MoS2 (P6_3/mmc): the number of layers is sought at which the band gap equals 1.044 eV within 0.040 eV. Runs use SCAN in VASP. Structures: relaxed with PBE+D3(BJ) prior to these calculations. The available settings are limited to 1, 2, 3 and 4 layers.

First run, at 2 layers: 1.346 eV.

Too high. With one run the direction is unknown, so a second run is made at 1 layer: 1.902 eV.

Moving the other way, to 4 layers, gives 1.043 eV.

The target is 1.044 eV, and this result is within tolerance. The search ends after three runs.